## Selecting from films that contain zirconium by density of states near the Fermi level

Among 12 films that contain zirconium, a crystal with a density of states near the Fermi level of 0.777 states/eV per atom, within 0.040 states/eV per atom, was sought. Candidates were calculated one after another with PBEsol in VASP.

Values of the mean nearest-neighbour distance for all candidates came from earlier calculations and are shown below.

```
candidate       crystal structure                     film  mean nearest-neighbour distance (Å)
ZrHfCN(11-20)                 R3m                    4.9 Å                               2.1840
ZrAs(11-20)              P6_3/mmc                    3.8 Å                               2.6202
ZrHfTi2N4(100)             I4/mmm                    8.8 Å                               2.0950
Zr3Ti2(0001)                    –  13 Å, Ti at the surface                               2.9411
ZrWSi(010)                   Ima2                    9.4 Å                               2.5612
ZrTa(111)                       –  10 Å, Ta at the surface                               2.9187
ZrSi(100)                    Pnma                    6.9 Å                               2.5480
ZrTi4N5(001)                 Immm                   22.8 Å                               2.0795
Zr2Ti11(0001)                   –  12 Å, Zr at the surface                               2.6837
ZrPtSi2(100)               Pmn2_1                    8.1 Å                               2.5264
Zr5Ru3Mo2(110)                  –  11 Å, Mo at the surface                               2.7962
Zr2InC(11-20)            P6_3/mmc                    8.3 Å                               2.4069
```

In selecting candidates, I relied on the trend found earlier for films that contain zirconium: those with a larger mean nearest-neighbour distance mostly showed a higher density of states near the Fermi level. The first candidate was ZrHfTi2N4(100), whose density of states near the Fermi level came out as 0.484 states/eV per atom. Since the result was too low, the next candidate was chosen with a larger mean nearest-neighbour distance. This was Zr2InC(11-20) (2.4069 Å), which gave 0.801 states/eV per atom. It was thus the crystal the search had aimed at, and no further candidates were examined.